## Searching crystals that contain lanthanum for a given elastic constant C12

Which of 11 crystals that contain lanthanum has an elastic constant C12 of 127.22 GPa, within 4.00 GPa? Candidates are calculated one by one with PBEsol in the unnamed code.

Known from earlier calculations, the formation energy values of the candidates are as follows.

| candidate | structure | formation energy (eV/atom) |
|---|---|---|
| La4FeRu3Si4 | I-42m | -0.7494 |
| LaScO3 | P-6m2 | -3.2513 |
| LaAuPb | P6_3mc | -0.7284 |
| LaLuAl2O6 | P-3m1 | -3.1824 |
| LaMg7 | P4/mmm | -0.0343 |
| LaCuAuGe2 | I-4m2 | -0.6190 |
| La3InN | Pm-3m | -0.9261 |
| La2Se3 | P-3m1 | -1.9474 |
| LaI | NiAs type | -1.3267 |
| ThLaAg4 | P6/mmm | -0.2120 |
| La2MnCoO6 | R-3 | -2.5364 |

The choice rests on earlier results for crystals that contain lanthanum. There, the elastic constant C12 is mostly lower where the formation energy is higher. LaMg7 comes first, with an elastic constant C12 of 8.18 GPa. The last result is below the target, so the search moves to a lower formation energy. LaLuAl2O6, with -3.1824 eV/atom, gives 127.46 GPa. Done in two runs: this crystal is the one that was looked for.